# Screening films with (100) faces by surface energy

Task: which of 14 films with (100) faces has a surface energy of 0.554 J/m², within 0.060 J/m²? We calculate the surface energy with PET-MAD-S 1.6+D3(BJ) in UPET, one candidate at a time.

The table below shows the mean nearest-neighbour distance for each candidate. These values come from earlier calculations.

```
candidate,crystal structure,film,mean nearest-neighbour distance (Å)
Cu2SiS3(100),Cmc2_1,10.8 Å,2.15
Al2BAsP2(100),I-4m2,5.5 Å,2.19
Al2SeS(100),Pmn2_1,5.6 Å,2.26
Ga2InAs3(100),Imm2,8.1 Å,2.46
Zn4CdSe4S(100),Imm2,4.0 Å,2.35
BaSrBi(100),Imm2,7.7 Å,3.48
Ga4InAs5(100),I-4,4.6 Å,2.53
Al2O3(100),C2/m,17.3 Å,1.78
YSc4N5(100),I4/m,3.6 Å,2.10
Al4N3F3(100),C2,16.2 Å,1.84
Si2CN4(100),Aea2,13.8 Å,1.48
ZnGeN2(100),Pna2_1,5.4 Å,1.79
ZrO2(100),Pca2_1,5.3 Å,2.01
Al3Ga2As5(100),I-4m2,4.1 Å,2.40
```

We use a trend from earlier results. In films with (100) faces, a larger mean nearest-neighbour distance usually comes with a lower surface energy.

For Al3Ga2As5(100), the first candidate, the surface energy is 0.762 J/m².

The result is too high. Next comes a crystal with a larger mean nearest-neighbour distance. We take Ga4InAs5(100) (2.53 Å) and get 1.226 J/m².

With Ga4InAs5(100), we are further from the target than before. The rule of thumb is not exact, and the mean nearest-neighbour distance is not the whole story. We continue. We are above the target, so we go to BaSrBi(100), whose mean nearest-neighbour distance is larger at 3.48 Å. This gives 0.539 J/m².

This matches the target of 0.554 J/m². The search ends here.